At which volume per atom does the pressure of GaAs (zinc blende) reach 3.5 GPa, within 0.5 GPa? Calculations with BHLYP in VASP are used to find it. No settings other than 21.234, 21.686, 22.138, 22.588, 23.041 and 23.493 Å³ can be run.

Run 1, at 23.041 Å³: 0.3 GPa. The result so far is too low, and a smaller volume means a higher pressure. This points to 22.588 Å³. Result: 1.8 GPa. The last two results, joined by a straight line, reach the target at about 22.07 Å³. At 22.138 Å³, the nearest available setting, the result is 3.6 GPa. This is within the tolerance, and the search ends after three runs.